We screen 11 crystals that contain zirconium for an electronic permittivity of 5.35, allowing 0.20, with sequential PBE calculations in Quantum ESPRESSO.

The following table collects the minimum direct gap of each candidate as obtained in earlier calculations.

```
candidate,structure,minimum direct gap (eV)
Ba2ZrHfO6,Fm-3m,3.4
ZrPtSi,half-Heusler,1.9
Ba3ZrSn2O9,P4/mmm,1.5
MgZrF6,Fm-3m,6.8
ZrO2,Pca2_1,4.0
Ba2ZrTiO6,Amm2,3.1
ZrHfO4,I-4m2,4.3
ZrSiO4,I4_1/amd,4.8
Rb2ZrCl6,Fm-3m,3.6
ZrO2,P2_1/c,3.7
Li2ZrN2,P-3m1,2.4
```

The choice of candidates follows a trend seen in earlier results for crystals that contain zirconium. In these, a larger minimum direct gap usually comes with a lower electronic permittivity.

Our first calculation, for ZrPtSi, gives 16.36. Since the result is too high, the next candidate has a larger minimum direct gap. MgZrF6 (6.8 eV) gives 2.02. Since the result is too low, the next candidate has a smaller minimum direct gap. ZrSiO4 (4.8 eV) gives 4.16. A straight line through the last two results puts the target at a minimum direct gap of about 3.7 eV. Of the remaining candidates, ZrO2 (P2_1/c) comes closest (3.7 eV) and gives 5.23. This makes it the crystal sought, and the search stops here.